**Finding the share of Ga replaced by In at which Ga3AsP2 (Cc) reaches a target lattice parameter c**

The question here is at which share of Ga replaced by In the lattice parameter c of Ga3AsP2 (Cc) reaches 7.003 Å, within 0.030 Å. Calculations with PET-OMat-S in UPET are used to answer it. Only the settings 0, 33.3, 66.7, 83.3 and 100 % were available for the runs.

First, 83.3 % is tried, giving 7.283 Å.
One run does not reveal in which direction a lower value lies, so a second run is made at 66.7 %. The result is 7.165 Å.
The last two runs, joined by a straight line, place the target at about 44 %. At 33.3 %, the nearest setting to that, the result is 6.983 Å.
Since this result is close enough to the target of 7.003 Å, the search ends.